Among 13 films with (100) faces, one with a work function of 4.830 eV within 0.050 eV is sought. Candidates are calculated one after another using PBEsol in GPAW 26.7.0.

The mean nearest-neighbour distance of every candidate is known from earlier calculations and is given in the following table.

```
candidate	crystal structure	film	mean nearest-neighbour distance (Å)
TaInPd6(100)	–	8 Å, Ta at the surface	2.65
ZrGa3(100)	I4/mmm	5.8 Å	2.73
In4CuAu(100)	I422	10.2 Å	2.73
PtIrGe2(100)	Pmn2_1	7.4 Å	2.44
BaAl4(100)	I4/mmm	9.0 Å	2.84
WSiGe(100)	C2/m	8.3 Å	2.58
Si3Ge2C(100)	I-4m2	9.1 Å	2.15
TaMo(100)	Cmmm	6.4 Å	2.63
CuAg2Sn(100)	Pmn2_1	6.9 Å	2.78
Ti2NiIrSi2(100)	Pmn2_1	5.6 Å	2.38
Al4CuPt(100)	I422	12.2 Å	2.51
Na3In(100)	I4/mmm	7.3 Å	3.26
W2MoSi6(100)	C2/m	11.7 Å	2.55
```

In earlier work on films with (100) faces, crystals with a larger mean nearest-neighbour distance were mostly found to have a smaller work function. The search uses this tendency to select candidates.

Calculated first, CuAg2Sn(100) has a work function of 4.564 eV. A result below the target calls for a crystal with a smaller mean nearest-neighbour distance. The next candidate, TaInPd6(100) (2.65 Å), gives 4.784 eV. This crystal thus meets the target of 4.830 eV within the tolerance and ends the search after two runs.